## On the pressure required for a given density in B5As3N2 (Imm2)

The aim is to find the pressure at which B5As3N2 (Imm2) has a density of 4.96 g/cm³, to within 0.02 g/cm³. Calculations were carried out with PBE in GPAW. The setting may take the values 0, 4, 8, 12 and 16 GPa and no others.

The value obtained at 0 GPa, the starting point, is 4.92 g/cm³. The result up to this point is too low. Given that pressure raises the density, the setting 4 GPa is taken next, and it gives 5.02 g/cm³. The search ends without a setting that satisfies the tolerance. The target, 4.96 g/cm³, falls between the results for the adjacent settings 0 GPa and 4 GPa. Of these, 0 GPa comes closest, giving 4.92 g/cm³. Interpolating linearly, the target would be reached at approximately 1.6 GPa.